Calculations in GPAW with LDA are used here. They should find the number of layers at which MoTeSe (P-3m1) reaches a minimum direct gap of 1.274 eV, within 0.005 eV. The geometry was not relaxed here. That step used PBE+D3(BJ) beforehand. We may pick from 1, 2, 3 and 5 layers. No other setting can be run.

The first run, at 3 layers, gives 1.290 eV.
The result is too high. One run says nothing about direction. So 5 layers is tried. The result is 1.277 eV.
The result matches 1.274 eV within the tolerance. We stop here.